### Worked exercise: finding the strain along [001] under uniaxial stress that gives ZrHfTi4N6 (C2/m) a chosen density

We want the strain along [001] under uniaxial stress at which ZrHfTi4N6 (C2/m) has a density of 7.40 g/cm³. A deviation of up to 0.01 g/cm³ is acceptable. The calculations use PBEsol in the unnamed code. The calculations are limited to the settings 0, +0.8, +1.6 and +2.4 %.

A first calculation at 0 % yields 7.48 g/cm³.

We have a value that is too high. It is known that stretching a crystal usually lowers its density. That points the search toward +1.6 %. With +1.6 % we obtain 7.42 g/cm³.

A straight line through the last two runs reaches the target at about +2.13 %. The nearest available setting is +2.4 %. It gives 7.39 g/cm³.

The value matches the target within the tolerance. The search is complete after three runs.